# Transverse strain of SiGe (wurtzite) as a function of strain along [11-20] under uniaxial stress

The aim is to find the strain along [11-20] under uniaxial stress at which SiGe (wurtzite) has a transverse strain of -0.207 %, within 0.050 %. Method: PBEsol in GPAW 26.7.0. The search is limited to -2.4, -1.2, +1.2 and +2.4 %, as runs at other settings are not possible.

The first run, at +2.4 %, gives -0.463 %. The current value is too low. It is known that a crystal that is stretched in one direction usually shrinks across it. This points to -1.2 %, and the run there gives 0.225 %. A straight line through the two latest runs points to about +1.1 %. The run at +1.2 %, closest to it, gives -0.226 %. This meets the target of -0.207 % within the tolerance, and the search ends after three runs.

The table gives every run from this text in the order it was made.

| strain (%) | transverse strain (%) |
|---|---|
| 2.4 | -0.463 |
| -1.2 | 0.225 |
| 1.2 | -0.226 |